### Screening crystals that contain silicon for a chosen formation energy

Among 8 crystals that contain silicon, I looked for one with a formation energy of 0.512 eV/atom (within 0.030 eV/atom), calculating the candidates one after another with rev-vdW-DF2 in Quantum ESPRESSO. Here are the values of mean nearest-neighbour distance for the candidates, all from earlier calculations:

```
candidate	structure	mean nearest-neighbour distance (Å)
HfSi4Ge4C	R3m	2.265
CdSiS2	P-6m2	2.377
Si4GeC3	Pmm2	1.970
Cd2Si2As3I3	Cm	2.682
Si4GeC3	P3m1	1.957
ZrSiC2	P-6m2	2.003
SiTeI2	C2/m	2.658
CdSiSbCl	P3m1	2.615
```

Among crystals that contain silicon, earlier results indicate that a larger mean nearest-neighbour distance usually goes with a lower formation energy. That trend is used to guide the search.

The first candidate is SiTeI2, and its formation energy comes out at −0.103 eV/atom. That is too low, so the next candidate should have a mean nearest-neighbour distance that is smaller: ZrSiC2, with 2.003 Å. It gives 0.775 eV/atom. Drawing a straight line through the two most recent results suggests a mean nearest-neighbour distance near 2.199 Å, so the next candidate is HfSi4Ge4C, with 2.265 Å, which yields 0.276 eV/atom. Going by the results so far and the rule that guided the search, the crystal we want should have a mean nearest-neighbour distance somewhere between 2.003 Å and 2.265 Å, but none of the candidates still untried falls in that range. The closest result came from HfSi4Ge4C, at 0.276 eV/atom, so this is where the search ends after three runs.